One candidate at a time, the density of 12 crystals that contain osmium is calculated with PBE in VASP until one comes to 6.3 g/cm³ within 0.4 g/cm³.

The table gives the known mean atomic mass for every candidate.

| candidate | structure | mean atomic mass (u) |
|---|---|---|
| Ag3Os | Cu3Au type | 128 |
| OsWP3 | P4mm | 93 |
| LiOs2 | Immm | 129 |
| NaOs | zinc blende | 107 |
| OsTe | CsCl type | 159 |
| TiOs3 | Fm-3m | 155 |
| TaOs | WC type | 186 |
| AlOsF4 | P4/mmm | 49 |
| CsOs | CsCl type | 162 |
| TmOsH | P6_3/mmc | 120 |
| NaOs3 | Fm-3m | 148 |
| Os3ReTe | Pm-3m | 177 |

The choice is guided by earlier results for crystals that contain osmium: where the mean atomic mass is higher, the density is mostly higher too.

1. The search starts with CsOs, which gives 10.2 g/cm³.
2. Above target. Next is Ag3Os, whose mean atomic mass is lower, at 128 u. It returns 12.7 g/cm³.
3. The result for Ag3Os moved away from the target, against the rule of thumb, so the mean atomic mass is not all that counts. The search continues. As the value is above the target, AlOsF4 is chosen next for its lower mean atomic mass of 49 u. It yields 6.3 g/cm³.

Close enough to 6.3 g/cm³, so this crystal is the one looked for.